For SrSe (rock salt), we need the share of Se replaced by S at which its mean nearest-neighbour distance comes to 3.08 Å within 0.01 Å. We find it with r2SCAN runs in GPAW. Only the settings 0, 50, 75 and 100 % are available for runs.

First, at 0 %: 3.14 Å. Since the opening run used a limiting setting and its value was too high, only one side is left to try. Running 50 % next gives 3.08 Å. The target of 3.08 Å is thus met within the tolerance after two runs.